Searching among crystals of space group P3m1 that contain sulfur for a set value of Young's modulus

We look for a crystal among 14 crystals of space group P3m1 that contain sulfur whose Young's modulus is 33.30 GPa, to within 3.00 GPa. Each candidate is calculated in turn, using PET-OMAD-S+D3(BJ) in UPET 0.3.1.

Earlier calculations give the mean nearest-neighbour distance for every candidate. The following table lists them.

```
candidate     mean nearest-neighbour distance (Å)
Al2Ga5InS8                                   2.34
Al2Ga2Te2SeS                                 2.49
Al4Se3S                                      2.40
Zn2Cd4Se3S3                                  2.45
W2Mo2TeS7                                    2.41
Mg3Te2S                                      2.58
W2Mo2TeSe6S                                  2.50
Zn6TeSe3S2                                   2.37
ZnHgS2                                       2.35
Zn4SeS3                                      2.31
Cd4SeS3                                      2.51
Mo4TeSe3S4                                   2.44
Mg6TeSe3S2                                   2.50
MgZn5Te3S3                                   2.43
```

Among crystals of space group P3m1 that contain sulfur, a larger mean nearest-neighbour distance mostly goes with a lower Young's modulus. The search uses this rule to choose the next candidate. The first candidate is ZnHgS2. Its Young's modulus comes out as 57.42 GPa. Too high, so we move to a larger mean nearest-neighbour distance. The candidate is W2Mo2TeS7, at 2.41 Å. The calculation yields 124.98 GPa. The result for W2Mo2TeS7 moved away from the target, against the rule of thumb. So mean nearest-neighbour distance is not all that counts. Since the value is too high, the search moves to a larger mean nearest-neighbour distance. The choice is Cd4SeS3 (2.51 Å), which gives 40.49 GPa. This is too high. A crystal with a larger mean nearest-neighbour distance is next: Mg3Te2S, with 2.58 Å. It gives 32.30 GPa. This crystal fulfils the target of 33.30 GPa. The search is complete.